Among 10 crystals of space group P3m1 that contain sulfur, we look for one with a shear modulus of 30.62 GPa, within 0.60 GPa. We calculate candidates one by one with r2SCAN in the unnamed plane-wave code.

Earlier calculations give the mean nearest-neighbour distance of each candidate:

| candidate | mean nearest-neighbour distance (Å) |
|---|---|
| Zn3TeS2 | 2.378 |
| AgGaS2 | 2.444 |
| Zn3TeSeS | 2.441 |
| Mg3TeSeS | 2.566 |
| Cd4SeS3 | 2.558 |
| Cd3TeSeS | 2.648 |
| Hg4SeS3 | 2.580 |
| Hg3TeSeS | 2.667 |
| Mg3TeS2 | 2.502 |
| Mg2Zn2SeS3 | 2.396 |

Earlier results on crystals of space group P3m1 that contain sulfur point to a trend: where the mean nearest-neighbour distance is larger, the shear modulus is mostly lower. This trend guides the choice.

For Mg3TeSeS, our first candidate, the shear modulus is 16.52 GPa. That is too low, so we turn to a crystal with a smaller mean nearest-neighbour distance: Zn3TeS2, with 2.378 Å. It gives 30.97 GPa. This crystal meets the requirement, and we end the search.